This search covers 8 crystals that contain yttrium. The aim is a longitudinal speed of sound of 3.84 km/s, within 0.10 km/s, calculated with PBE in VASP, one crystal after another. The mean atomic mass is already known for every candidate:

| candidate | mean atomic mass (u) |
|---|---|
| Y2Te2S (P-6m2) | 93.0 |
| Y2ScAlN4 (P2/m) | 38.2 |
| Y2ZnRh (P4/mmm) | 86.5 |
| YPbPO (P4/mmm) | 85.8 |
| YPbPTe (P4/mmm) | 113.7 |
| Li2Y2MgSn (P-6m2) | 55.8 |
| YRuBi (half-Heusler) | 133.0 |
| Y2AsPO8 (I-4m2) | 34.3 |

For crystals that contain yttrium, earlier results link a higher mean atomic mass to a lower longitudinal speed of sound in most cases. That guides which candidate comes next.

We start with YPbPO and get 4.38 km/s.

Since the value is too high, we try Y2Te2S, which has a higher mean atomic mass (93.0 u). Result: 3.90 km/s.

This crystal is the one the search looks for, so it stops here.